The Fermi velocity of MoP (WC type) depends on the pressure, and the task is to find the setting at which it equals 6.806 ×10⁵ m/s within 0.030 ×10⁵ m/s. All calculations use LDA in CP2K. Runs can be carried out only at 0, 4, 8 and 16 GPa, so the answer has to be found among these settings.

The first calculation, at 16 GPa, gives 7.105 ×10⁵ m/s. The search began at one of the two extreme settings, and the value obtained there was too high. This leaves only the settings on a single side as options, and 8 GPa was run next. It gave 6.813 ×10⁵ m/s. This is within the tolerance, and the search ends here after two runs.